The question addressed here is at which biaxial strain in the (100) plane the in-plane stress of TiCu (P4/nmm) comes to 2.0 GPa, allowing a deviation of 0.5 GPa. Calculations with HSE06, run in the unnamed code, are used to answer it. The settings available for runs are -2.4, -1.2, +1.2 and +2.4 %, and each run uses exactly one of them.

The search begins at −1.2 %, where the result is −2.4 GPa.

The result up to here was too low. Given that more stretching needs more tensile stress, the appropriate next setting was +2.4 %, and it gave 4.4 GPa.

Drawing a straight line through the two most recent results puts the target at about +1.1 %. The closest setting that can be used is +1.2 %, which gives 2.2 GPa.

With this the search was complete, since the result is within the tolerance.